**Screening crystals that contain vanadium for a wanted elastic constant C11**

Target: an elastic constant C11 of 320.61 GPa, within 30.00 GPa, for one of 10 crystals that contain vanadium. Calculations are done one at a time with LDA in CP2K 2026.2. Each candidate already has a calculated mean nearest-neighbour distance. These are:

```
candidate	mean nearest-neighbour distance (Å)
TiVCN (P4/mmm)	2.05
VC (rock salt)	2.05
VSi2 (P6_222)	2.45
VSe2 (CdI2 type)	2.44
VB (rock salt)	2.10
VSe (rock salt)	2.57
VCo2Si2 (I4/mmm)	2.28
VN (rock salt)	2.02
VBr2 (CdI2 type)	2.57
VI2 (CdI2 type)	2.78
```

Guide for the choice: in earlier results for crystals that contain vanadium, a larger mean nearest-neighbour distance mostly comes with a lower elastic constant C11.

Starting with VN, the elastic constant C11 comes out at 736.42 GPa.

Since the value is too high, a crystal with a larger mean nearest-neighbour distance is chosen next. This is VSe2, with 2.44 Å, and it gives 168.27 GPa.

Drawing a straight line through the two latest points gives a mean nearest-neighbour distance of roughly 2.33 Å. VCo2Si2, with 2.28 Å, is nearest and yields 301.30 GPa.

It meets the target of 320.61 GPa. This is the crystal sought.